**Searching point defects in crystals that contain tungsten for a wanted change in volume per atom**

We have 12 point defects in crystals that contain tungsten. We want one whose change in volume per atom is -1.5 %, give or take 0.1 %. The change in volume per atom comes from PET-OMat-S+D3(BJ) calculations in UPET 0.3.1, one crystal after another. The table lists the distance to the site's neighbours for each candidate. These values come from earlier calculations.

| candidate | crystal structure | defect | mean distance to neighbours (Å) |
|---|---|---|---|
| WSe2 | P6_3/mmc | 25% Rh | 2.490 |
| WMo3Se4S4 | P3m1 | Cr-doped, cell of 36 atoms | 2.431 |
| W4TeS7 | P3m1 | Mo-doped, cell of 36 atoms | 2.412 |
| HfWO5 | Cc | Nb-doped, cell of 28 atoms | 2.026 |
| WMoSe2S2 | P3m1 | Te-doped, cell of 24 atoms | 2.694 |
| W2TeSe3 | Pmn2_1 | 8.33% I | 2.751 |
| WMoTeSe3 | P3m1 | P-doped, cell of 24 atoms | 2.448 |
| W4TeSe7 | P3m1 | Bi-doped, cell of 36 atoms | 2.846 |
| W3MoSe8 | Pmm2 | S-doped, cell of 24 atoms | 2.411 |
| WMo3Se2S6 | P3m1 | 25% N | 2.035 |
| W2TeSeS2 | P3m1 | Nb-doped, cell of 24 atoms | 2.603 |
| W4Te3Se5 | P3m1 | Nb-doped, cell of 36 atoms | 2.664 |

In point defects in crystals that contain tungsten, distance to the site's neighbours and change in volume per atom mostly rise together: a larger distance to the site's neighbours goes with a larger change in volume per atom. Earlier results show this, and we use it here. The first candidate is Nb-doped W2TeSeS2. Its change in volume per atom comes out at 0.6 %. Above the target. Next candidate: S-doped W3MoSe8, with a smaller distance to the site's neighbours of 2.411 Å. Result: -0.7 %. Too high. We move to a smaller distance to the site's neighbours and pick WMo3Se2S6 with 25% N, whose distance to the site's neighbours is 2.035 Å. This gives -3.2 %. Result: no match. By the search rule and the data so far, the distance to the site's neighbours should lie between 2.035 Å and 2.411 Å. The remaining candidates all fall outside this range. Closest result: S-doped W3MoSe8, with -0.7 %.